Target net spin moment per atom of TiCrSiN (R3m): scan in biaxial strain in the (0001) plane

Calculations with GPAW at the PBEsol level are used to find the biaxial strain in the (0001) plane at which TiCrSiN (R3m) has a net spin moment per atom of 0.11 μB ± 0.01 μB. No runs are provided outside the set -2, -1, 0, +1 and +2 %.

The search starts at 0 %, which gives 0.17 μB. Above target, direction unknown. Next run at -1 %: 0.15 μB. From the last two points, a straight line predicts the target at about -3.0 %. Running at -2 %, the nearest available value, gives 0.11 μB. This value meets the target within the tolerance, and the search is finished after three runs.